Using r2SCAN in VASP, we calculate the band gap of Y2PF3 (Cmmm) at several settings of the pressure, looking for the one that gives 1.156 eV within 0.006 eV. Runs are available at 0, 2, 4 and 6 GPa and at no other settings.

A first calculation at 0 GPa yields 1.185 eV. The value from the first run, made at the end of the range, is too high. The remaining settings all lie on one side, so 4 GPa comes next. It yields 1.115 eV. Drawing a straight line through the last two results, we expect the target near 1.7 GPa. We run at 2 GPa, the closest setting we can use, and get 1.155 eV. That is within the tolerance, and no further runs are needed.

To close this part, the following table gathers all the runs in the order they were carried out.

```json
[
  {"pressure (GPa)": 0, "band gap (eV)": 1.185},
  {"pressure (GPa)": 4, "band gap (eV)": 1.115},
  {"pressure (GPa)": 2, "band gap (eV)": 1.155}
]
```